The uniaxial stress of Zr4V4ReW3 (C2/m) should come to −3.31 GPa, within 0.30 GPa. I search over the strain along [100] under uniaxial stress, with AM05 in SIESTA. Only -2, -1, +1 and +2 % can be computed, so I stay with those.

The first run, at +1 %, gives 1.56 GPa. So far the result is too high. I know that more stretching needs more tensile stress. That points to −2 %, and there I got −3.27 GPa. That is within the tolerance, so I stop here.